Aim: find the biaxial strain in the (0001) plane at which ZnCuS2 (P3m1) has a mean nearest-neighbour distance of 2.2879 Å, within 0.0010 Å. The runs use PBEsol in the unnamed code. The set-up allows 0, +1, +2 and +3 % only, so any answer has to come from one of these.

At 0 % the calculation returns 2.2585 Å. +2 % was chosen next because stretching a crystal usually moves its atoms apart and the last value was too low. It comes out at 2.2778 Å. A straight line through the last two runs reaches the target at about +3.0 %. The nearest setting available is +3 %, which gives 2.2880 Å. This meets the target of 2.2879 Å to within the tolerance, and the search ends.